# Setting the biaxial strain in the (110) plane to reach a chosen band gap in ZnS (zinc blende)

The task is to set the biaxial strain in the (110) plane so that the band gap of ZnS (zinc blende) is 3.408 eV, give or take 0.001 eV. We use HSE06@PBE calculations in GPAW. The relaxation of the structures was done beforehand, with PBEsol. The runs are limited to -1.5, -0.75, 0, +0.75 and +1.5 %.

The first result, at 0 %, is 3.395 eV. That is too low. To find out which way to go, we make a second run at -1.5 %. The result is 3.410 eV. The target falls between the runs at -1.5 % and 0 %. The next run is at -0.75 %, in between. It gives 3.408 eV. This result is within the tolerance. The search took three runs in total.